### Dependence of the mean nearest-neighbour distance of CaCd2P2 (P-3m1) on biaxial strain in the (0001) plane

This search addresses the biaxial strain in the (0001) plane at which CaCd2P2 (P-3m1) attains a mean nearest-neighbour distance of 2.69 Å (tolerance 0.01 Å), using UPET 0.3.1 at the PET-OMAD-S level. Only the settings -1.2, 0, +1.2 and +2.4 % were accessible to the calculations.

The first run, at 0 %, gives 2.67 Å.

The current value was too low. Given that stretching a crystal usually moves its atoms apart, a run at +1.2 % was carried out, and 2.69 Å was found.

The target of 2.69 Å is thus met at +1.2 %, with 2.69 Å, after two runs.